Which of 8 crystals of space group Amm2 that contain oxygen has a shear modulus of 41 GPa, within 2 GPa? The candidates were calculated one at a time with PET-MAD-S 1.6 in UPET 0.3.1 to answer this. Previous calculations supply the volume per atom for all candidates, listed in the table that follows.

\begin{tabular}{lr}
\hline
candidate & volume per atom (Å³) \\
\hline
WMoS3O & 16.2 \\
WMoSO3 & 12.8 \\
VInPb2O6 & 14.3 \\
ScVPb2O6 & 13.7 \\
VAlPb2O6 & 11.8 \\
TaVIn2O8 & 14.2 \\
IrWO5 & 13.0 \\
IrMoO5 & 12.9 \\
\hline
\end{tabular}

Since earlier results for crystals of space group Amm2 that contain oxygen mostly pair a larger volume per atom with a lower shear modulus, candidates were chosen with this in mind.

The search begins with IrMoO5, which gives a shear modulus of 83 GPa. Being too high, the result leads to VInPb2O6, a candidate with a larger volume per atom of 14.3 Å³. Its calculation gives 26 GPa. From a straight line through the last two results, the target should lie at a volume per atom of about 13.9 Å³. Among the remaining crystals, ScVPb2O6, at 13.7 Å³, is closest and gives 42 GPa. That matches 41 GPa within the tolerance, so this crystal is the one being looked for.